**Finding the biaxial strain in the (010) plane at which Li2AlGaO4 (C2/m) reaches a target band gap**

For Li2AlGaO4 (C2/m), the aim is to find the biaxial strain in the (010) plane at which the band gap comes to 6.296 eV, within 0.050 eV, using HSE06@PBE calculations in GPAW. Structural relaxation had already been done with PBEsol, and the calculations use those structures. Within this work, runs are possible at -3, -1.5, 0, +1.5 and +3 % and at no other settings.

A first run is made at 0 % and gives 6.582 eV.

This is too high, and a single run does not show which way to go, so a second run is made at +1.5 %. It gives 6.311 eV.

With this value inside the tolerance, the search is complete after two runs.